Among 14 crystals of space group R-3m that contain carbon, the task is to find one with a Fermi velocity of 3.3 ×10⁵ m/s, within 0.2 ×10⁵ m/s. The Fermi velocity is calculated with r2SCAN in VASP, one candidate at a time. Structural relaxation was done in advance with PBEsol, and these calculations start from the relaxed structures. For each candidate, the mean atomic mass is already known and is given in the following table.

```
candidate,mean atomic mass (u)
V2SiC,35.5
NbVC2,42.0
Ti2SiC,34.0
Zr2SiC,55.6
Hf2HC,92.5
La2CF,77.2
ScTiC2,29.2
Nb2CN,53.0
TiCrC2,31.0
Zr2HC,48.9
TiNbC2,41.2
Ti2HC,27.2
HfNbC2,73.9
Hf2CN,95.7
```

Among crystals of space group R-3m that contain carbon, a higher mean atomic mass has mostly gone together with a higher Fermi velocity in earlier results, and the search uses this to choose the next candidate.

A first calculation for Nb2CN gives a Fermi velocity of 7.7 ×10⁵ m/s.

This is too high, so the next candidate has a lower mean atomic mass: Ti2HC, whose mean atomic mass is 27.2 u. It gives 3.5 ×10⁵ m/s.

That value is close enough to 3.3 ×10⁵ m/s, so this crystal is the one sought, found after two runs.